**Finding a target density among crystals of space group Cmmm**

Among 15 crystals of space group Cmmm, the task is to find one with a density of 7.832 g/cm³, within 0.500 g/cm³. Candidates were run with PBEsol in SIESTA 5.4.2, one by one. The candidates are listed below together with their mean atomic mass, which was already available.

| candidate | mean atomic mass (u) |
|---|---|
| Li2AgF4 | 28.2 |
| ZnCuF4 | 34.2 |
| ZrSnSe4 | 87.6 |
| CuPt3 | 162.2 |
| NbMo3 | 95.2 |
| W2S3O3 | 64.0 |
| Na2YS2F | 36.3 |
| GaIn3Te4 | 115.6 |
| ZrV2W3 | 124.1 |
| Al4Ni3Pt | 59.9 |
| Ba3Zr2SnO9 | 57.1 |
| TiMo | 71.9 |
| RuPbS4 | 72.8 |
| AgW3 | 164.8 |
| In2CuAu | 122.5 |

Earlier data on crystals of space group Cmmm point the way here. Those with a higher mean atomic mass mostly show a higher density. A first calculation for AgW3 yields a density of 17.155 g/cm³. That is too high, so a crystal with a lower mean atomic mass comes next: TiMo, with a mean atomic mass of 71.9 u. It gives 7.691 g/cm³. That matches the target of 7.832 g/cm³, and the search ends with this crystal.